**Matching a target net spin moment per atom in Co (fcc) by varying the thickness of a film with (110) faces**

The task is set for Co (fcc). At which thickness of a film with (110) faces does its net spin moment per atom come to 1.791 μB, within 0.006 μB? Calculations with PBEsol in GPAW are used to answer this. The runs are limited to 3.7, 6.1, 8.6 and 11 Å.

The starting point is 8.6 Å. There, 1.680 μB is found. This is too low. From one run, the direction is not known. So a second run is made at 3.7 Å. It gives 1.788 μB. The target of 1.791 μB is therefore reached within the tolerance. The search stops here.